We want the lattice parameter c of In2O3 (R-3c) to equal 13.70 Å, within 0.04 Å. The setting we vary is the share of In replaced by Ga. Each run is a PBEsol calculation in ABINIT 10.8.3. Keep in mind that only a few settings are available. They are 0, 25, 50, 75 and 100 %.

Let us start with 0 %. The result is 14.54 Å. The first run sat at one end of the range of settings, and its result came out too high. That leaves settings on one side only. The next run, at 25 %, gives 14.22 Å. Let us use a straight line through the last two results. It suggests about 66 %. The closest setting we can run is 75 %. The result there is 13.69 Å. This value lies within the tolerance. The search ends after three runs.